There are 10 crystals that contain silicon to choose from. We look for one with a minimum direct gap of 1.8 eV, within 0.1 eV. The minimum direct gap is calculated with HSE06 in the unnamed plane-wave code, one candidate at a time. The crystal structures were relaxed beforehand with PBE.

The table below lists the candidates with their known mean atomic mass.

| candidate | structure | mean atomic mass (u) |
|---|---|---|
| Si4SnC5 | I-4m2 | 29 |
| Si3Ge3N8 | Imm2 | 30 |
| SiGe2PbO8 | Pmmm | 42 |
| ScGaSi2O7 | C2 | 26 |
| HfSi5N8 | Pm | 31 |
| Si3Ge | C2/m | 39 |
| ZrSiGe2O8 | Pmmm | 33 |
| SiGe3 | P-4m2 | 61 |
| SiGe2Pb3C6 | P31m | 72 |
| ZrSiO4 | Cmmm | 31 |

For crystals that contain silicon, earlier results link two properties. A higher mean atomic mass mostly comes with a smaller minimum direct gap. We pick candidates with this in mind.

The first calculation is for Si3Ge3N8. It gives 3.3 eV.

The last result is too high. We therefore try SiGe2PbO8, whose mean atomic mass of 42 u is higher. This gives 1.7 eV.

The tolerance is met. We have found the crystal we were looking for.